Choosing biaxial strain in the (111) plane to set the transverse speed of sound of ZnO (zinc blende)

The aim is to find the biaxial strain in the (111) plane at which ZnO (zinc blende) has a transverse speed of sound of 2.549 km/s, to within 0.009 km/s. I use PBEsol in Quantum ESPRESSO. The settings I can compute are limited to -3, -2, -1 and 0 %.

The first run, at -3 %, gives 2.428 km/s.
My first run used the setting at one end of the range, and its result came out too low. That leaves only settings on one side, so I ran -2 % next, which gives 2.487 km/s.
The linear estimate from the last two runs is about -0.9 %. I run the closest setting, -1 %, and get 2.545 km/s.
It matches the target of 2.549 km/s within the tolerance. Search complete.